## Adjusting biaxial strain in its plane to reach a chosen film height in GeBiSbTe4 (single layer)

Target: a film height of 11.46 Å for GeBiSbTe4 (single layer), within 0.02 Å. To get there, the biaxial strain in its plane is changed and each run is calculated in the unnamed plane-wave code with PBE. The available settings are -2, -1, 0, +1 and +2 %, and no others can be run.

At -1 % the result is 11.35 Å.

The value is below the target. To learn the direction, +1 % is tried next and gives 11.14 Å.

On a linear estimate the target lies at about -2.0 %. The closest setting that can be run is -2 %: 11.45 Å.

Target reached, and the search ends after three runs.